Finding the biaxial strain in the (0001) plane that gives In2CS (P3m1) a target volume per atom

For In2CS (P3m1), we look for the biaxial strain in the (0001) plane at which the volume per atom comes to 21.233 Å³ within 0.070 Å³. All runs use PBE and are done in GPAW. Runs can be done at -1, 0, +1 and +2 %, but not at any setting in between or beyond.

A first calculation at -1 % yields 21.113 Å³.

The current result is too low. Given that stretching a crystal usually gives it more volume, the setting 0 % is the sensible next step, and it yields 21.442 Å³. None of the available settings works. The target of 21.233 Å³ falls between the results for the neighbours -1 % and 0 %, and both miss by more than the tolerance. Of the two, -1 % comes closest with 21.113 Å³. A straight line between the results suggests about -0.6 %.